### The substitution energy of germanium-doped crystals that contain sulfur and the search for a target value

The aim is to find which of 13 germanium-doped crystals that contain sulfur has a substitution energy of 1.261 eV, within 0.030 eV. The substitution energy is calculated for one candidate at a time with PBE+D3(BJ) in VASP. The table below lists the change in volume per atom of every candidate, taken from earlier calculations.

| candidate | crystal structure | defect | change in volume (%) |
|---|---|---|---|
| TaBiS4 | P-6m2 | Ge-doped, cell of 24 atoms | -2.370 |
| BiSbS2I2 | Pmc2_1 | Ge-doped, cell of 24 atoms | -1.223 |
| GaInSeS | P3m1 | Ge-doped, cell of 32 atoms | 0.819 |
| GaIn3Se3S | P3m1 | Ge-doped, +3% biaxial strain in the (0001) plane, cell of 32 atoms | -0.144 |
| Al2SeS | R3m | Ge-doped, cell of 28 atoms | -1.344 |
| Al4TeSe2S | P3m1 | Ge-doped, +0.75% biaxial strain in the (0001) plane, cell of 32 atoms | -0.289 |
| GaS | P6_3/mmc | Ge-doped, −2.25% biaxial strain in the (0001) plane, cell of 32 atoms | 0.041 |
| Bi2Sb2Te3S3 | R3m | Ge-doped, cell of 30 atoms | -1.724 |
| GaInS2 | R3m | Ge-doped, cell of 28 atoms | 0.906 |
| In4Se3S | P3m1 | Ge-doped, cell of 32 atoms | -0.328 |
| Ga2In2Se3S | P3m1 | Ge-doped, cell of 32 atoms | 0.602 |
| Al4Te2SeS | P3m1 | Ge-doped, cell of 32 atoms | -0.220 |
| Al4TeSeS2 | P3m1 | Ge-doped, cell of 32 atoms | -1.194 |

Earlier results for germanium-doped crystals that contain sulfur show that those with a larger change in volume per atom mostly have a higher substitution energy. This was used to guide the choice of the next candidate.

The first candidate is Ge-doped Bi2Sb2Te3S3, and its substitution energy comes out as 0.816 eV. Since the value is too low, the next candidate is Ge-doped Al4TeSeS2, with a larger change in volume per atom of -1.194 %. Its result is 0.926 eV. A linear estimate from the last two results points to a change in volume per atom of about 0.420 %. The closest remaining candidate is Ge-doped Ga2In2Se3S, with 0.602 %, which gives 1.353 eV. A straight line through the last two results puts the target at a change in volume per atom of about 0.215 %. Of the remaining candidates, Ge-doped GaS comes nearest (0.041 %), and it gives 1.844 eV. Contrary to the rule of thumb, the result for Ge-doped GaS is further from the target. This means the change in volume per atom is not all that counts, and another candidate is needed. Since the value is too high, the next candidate is Ge-doped In4Se3S, with a smaller change in volume per atom of -0.328 %. Its result is 1.282 eV. This crystal meets the target within the tolerance, which ended the search after five runs.